Goal: find the pressure at which the lattice parameter a of SnH20Se2C8Cl4 (P2_1/c) reaches 6.75 Å, within 0.01 Å. We run r2SCAN+D3(BJ) calculations in the unnamed plane-wave code. We can run the calculations only at 0, 0.5, 1 and 2 GPa.

First run at 0 GPa: 7.03 Å. The current value is too high. Because pressure usually shortens the lattice parameters, the search continues with 1 GPa and gets 6.85 Å.

From the last two runs a straight line gives roughly 1.56 GPa. We take 2 GPa as the nearest setting. Result: 6.75 Å. That lies close enough to 6.75 Å, and the search ends after three runs.